The aim is to find, among 11 crystals that contain oxygen, one whose density is 3.33 g/cm³ within 0.20 g/cm³. Candidates are done one at a time, with PET-OMat-S in UPET 0.3.1.

Known beforehand is the mean atomic mass of every candidate:

\begin{tabular}{lrr}
\hline
candidate & structure & mean atomic mass (u) \\
\hline
ZrHfSi2O8 & I-4m2 & 37.8 \\
KMnO2 & I-42d & 31.5 \\
IrRuW2O10 & Cm & 58.6 \\
CaTi4Cu3O12 & Im-3 & 30.7 \\
MgCu4O5 & I-4m2 & 35.8 \\
BaIrO3 & cubic perovskite & 75.5 \\
CaCo2SnO6 & R32 & 37.3 \\
LaAl2BiO6 & R32 & 49.8 \\
ZrO2 & P4\_2/nmc & 41.1 \\
Ta3NbN4O4 & P1 & 63.0 \\
Sr2CoTeO6 & I4/m & 45.8 \\
\hline
\end{tabular}

In crystals that contain oxygen, mean atomic mass and density mostly rise together, according to earlier results. So a higher mean atomic mass points to a higher density. This guides the choice.

The search starts with Ta3NbN4O4, whose density is 9.56 g/cm³.

The result is above the target, so a crystal with a lower mean atomic mass comes next. This is KMnO2, with 31.5 u. Its result is 3.29 g/cm³.

This crystal meets the target of 3.33 g/cm³. The search stops here.